Picking a crystal by its mean nearest-neighbour distance from among crystals that contain selenium

Which of 10 crystals that contain selenium has a mean nearest-neighbour distance of 2.5431 Å, within 0.0100 Å? I calculated the mean nearest-neighbour distance with r2SCAN+rVV10 in VASP 6.6.1, one candidate at a time.

I started from the known mean atomic mass of each candidate:

| candidate | structure | mean atomic mass (u) |
|---|---|---|
| HfTiSe4 | C2/m | 90.37 |
| SeO2 | P2_12_12_1 | 36.99 |
| W3Te4Se2 | P3m1 | 135.54 |
| WMo3Se8 | Imm2 | 91.95 |
| NbWSe4 | Cm | 98.77 |
| GeSnSe2 | P4mm | 87.32 |
| SiSeS | P3m1 | 46.37 |
| Pb2TeSe | Pmn2_1 | 155.24 |
| Sc2Se3 | R-3m | 65.37 |
| GaIn3Se2S2 | P3m1 | 79.53 |

In earlier results for crystals that contain selenium, a higher mean atomic mass is mostly paired with a larger mean nearest-neighbour distance. I used that pattern to decide which candidate to try.

The search opens with SiSeS, whose mean nearest-neighbour distance turns out to be 2.3723 Å. Since the value is too low, I chose GaIn3Se2S2, with a mean atomic mass of 79.53 u, which is higher. The result is 2.5396 Å. With this, the search is over: this crystal is the one I was after.